Finding the pressure that gives HgI (I4/mmm) a target band gap

The question addressed here is what pressure gives HgI (I4/mmm) a band gap of 1.51 eV, to within 0.03 eV. Each step is a calculation with PBEsol+D3(BJ), carried out in GPAW. Before these calculations, all geometries had been optimised using HSE06+D3. The available settings are limited to 0, 0.5, 1 and 2 GPa.

The first run, at 0 GPa, gives 1.70 eV.

The first run used a setting at one end of the available range, and its value was too high. Only settings on one side therefore remain, and the next is 1 GPa, which gives 1.34 eV.

Drawing a straight line through the last two results puts the target near 0.53 GPa. At 0.5 GPa, the nearest setting available, the value is 1.51 eV.

That lies close enough to 1.51 eV, and the search stops after three runs.